Looking for the biaxial strain in the (0001) plane that gives SiGe3 (R3m) a mean nearest-neighbour distance of 2.391 Å (within 0.002 Å). Using PBEsol in VASP. Settings are limited to -2.25, -1.5, -0.75 and 0 %. Other values cannot be run.

First run at −1.5 %: 2.397 Å. So far the value is too high. We know that stretching a crystal usually moves its atoms apart. That points to −2.25 %, which gives 2.388 Å. Target 2.391 Å sits between −2.25 % and −1.5 %. No available setting in between. Neither result is within the tolerance. Closest: −2.25 %, 2.388 Å. Straight-line estimate for the target: about −2.00 %.